The question here is simple: which share of P replaced by N gives InP (zinc blende) a Poisson's ratio of 0.297, to within 0.004? We answer it step by step with r2SCAN calculations in the unnamed code. Runs are possible at 0, 25, 50, 75 and 100 %, and at no other settings in between or beyond these.

A first run at 0 % returns 0.285. As the first run was made at an end of the range and fell short, there is just one direction left to explore. Trying 50 % gives 0.318.

Using a linear estimate based on the last two runs, the target should lie at about 18 %. We try 25 %, the nearest available setting, which gives 0.304. The settings 0 % and 25 % are neighbours, and the target of 0.297 lies between their results, but neither result is within the tolerance. The closest is 25 %, with 0.304. A straight line between the two results would reach the target at about 16 %.